# Sc2InN3 (P-3m1): finding the pressure that gives the wanted static permittivity

This search looks for the pressure giving Sc2InN3 (P-3m1) a static permittivity of 46.55, with a tolerance of 0.40. Each run is a PBE calculation in Quantum ESPRESSO 7.5. Worth bearing in mind that runs are limited to 0, 1.5, 3 and 4.5 GPa.

At 0 GPa the calculation returns 51.97. As the opening run used the end-most setting and the result was too high, the search can only go one way from here. 3 GPa gave 47.54.

Going the right way, though not yet far enough. At 4.5 GPa the result is 45.77. No setting hits the target. 3 GPa and 4.5 GPa are neighbours and 46.55 lies between their results, but neither is within the tolerance. Closest is 4.5 GPa at 45.77. A straight line between the two reaches 46.55 at about 3.8 GPa.